# The pressure at which MgO (rock salt) reaches the wanted minimum direct gap

In this part we want to find the pressure at which the minimum direct gap of MgO (rock salt) reaches 7.444 eV, within 0.020 eV. To answer this we ran calculations with G0W0@PBE in ABINIT. All crystal structures come from an earlier relaxation with r2SCAN. The calculations could be done at 0, 1.5, 3 and 6 GPa only.

The first run, at 0 GPa, gives 7.357 eV. The value from the first run, at the extreme setting, was too low. With only one direction left to go, we moved on to 3 GPa. This run gave 7.562 eV.

The linear estimate from the last two runs is about 1.3 GPa. We used 1.5 GPa, the nearest available setting, which gives 7.458 eV. That lies within the tolerance of the target, so no more runs are needed.